## Adjusting the pressure to set the density of Mo (bcc)

We sought the pressure at which Mo (bcc) had a density of 10.21 g/cm³, within 0.03 g/cm³, and answered the question with PBE in SIESTA. Calculations could be performed at 0, 5, 10 and 20 GPa, and at these settings alone.

At 0 GPa, the first calculation yielded 10.05 g/cm³. So far the result had been too low. It is known that pressure raises the density. The search therefore moved to 10 GPa, and this gave 10.41 g/cm³. A straight line through the two most recent runs met the target at roughly 4.4 GPa. Since 5 GPa was the nearest available setting, it was taken next. It gave 10.23 g/cm³. This result met the target of 10.21 g/cm³ within the tolerance, which ended the search after three runs.